Among 12 crystals that contain carbon, one with a mean nearest-neighbour distance of 2.15 Å (tolerance 0.01 Å) is sought. Candidates are calculated one by one using PET-MAD-S 1.6 in UPET 0.3.1. The known mean atomic mass of each candidate is listed below.

```
candidate        mean atomic mass (u)
NbV2CN2 (Immm)                  39.14
Si4Sn3C (Pm)                    60.06
Ti4CS (I-4m2)                   39.26
Ti2VCN2 (Immm)                  31.12
TiNb2C3 (P-3m1)                 44.95
Ta2SiC (R-3m)                  100.50
ZrMoCN (R3m)                    53.30
TaNbCN (R3m)                    74.97
Ge5C (I-4m2)                    62.53
Si3SnC4 (R3m)                   31.38
ZrHfCN (P3m1)                   73.93
TaC (rock salt)                 96.48
```

In earlier results for crystals that contain carbon, mean atomic masses and mean nearest-neighbour distances mostly moved in the same direction: a higher mean atomic mass, a larger mean nearest-neighbour distance. This trend guides the selection here. The first candidate is Ti2VCN2. Its mean nearest-neighbour distance comes out as 2.10 Å. Since the result is below target, Ti4CS is chosen for its higher mean atomic mass of 39.26 u. It gives 2.15 Å. The search ends here with this crystal. Total: two runs.